This section seeks the biaxial strain in the (001) plane that brings the volume per atom of Cr2MoSi6 (C222) to 12.54 Å³ within 0.02 Å³, using a series of PBE calculations in VASP. The set of settings at which calculations were possible is limited to -0.5, 0, +0.5 and +1 %.

The search begins at +0.5 %, where the value obtained is 12.59 Å³.

The value obtained so far is too high. Since stretching a crystal usually gives it more volume, the next run uses 0 %, which gives 12.50 Å³. No setting satisfies the requirement. The target, 12.54 Å³, falls between the results obtained with the neighbouring settings 0 % and +0.5 %, and neither is within the tolerance. Setting 0 % comes nearest, with 12.50 Å³. Interpolating linearly between the two gives approximately +0.22 %.